Aim: find the biaxial strain in the (111) plane at which BaTaO3 (cubic perovskite) has a volume per atom of 13.33 Å³, within 0.03 Å³. The runs use PET-OMAD-S in UPET. We can run at -1.5, 0, +1.5 and +3 % and at no other settings.

A first calculation at 0 % comes out at 13.53 Å³. Current result too high. Physically, stretching a crystal usually gives it more volume. That points towards -1.5 %, which returns 13.33 Å³. Inside the tolerance, so no further runs are needed. Two runs in all.